Searching crystals of space group P4mm for a target density of states near the Fermi level

Among 9 crystals of space group P4mm, one with a density of states near the Fermi level of 0.194 states/eV per atom is sought. The tolerance is 0.010 states/eV per atom. Candidates are calculated one after the other with r2SCAN in VASP. Before these calculations, the structures had been relaxed with r2SCAN+rVV10. The table below gives the known mean atomic mass of each candidate.

```
candidate,mean atomic mass (u)
CdPbSe2,119.39
CdGeSe2,85.75
GeSnI2O2,79.52
V2TeI2O,83.21
CdSnSe2,97.27
CuSn3O4,60.46
ZnCuO2,40.23
GeSnBr2O2,63.86
GeSnCl2O2,49.04
```

The candidates are crystals of space group P4mm. For such crystals of space group P4mm, earlier results link a higher mean atomic mass with a lower density of states near the Fermi level in most cases. The choice relies on this link.

The opening candidate is GeSnBr2O2, with a result of 0.498 states/eV per atom. The result is above the target. So a crystal with a higher mean atomic mass comes next: CdSnSe2, at 97.27 u. It yields 0.126 states/eV per atom. Linear estimate: the target lies at a mean atomic mass of about 91.16 u. Among those left, CdGeSe2 is closest, with 85.75 u. It gives 0.197 states/eV per atom. That is the crystal looked for. No further candidates are needed.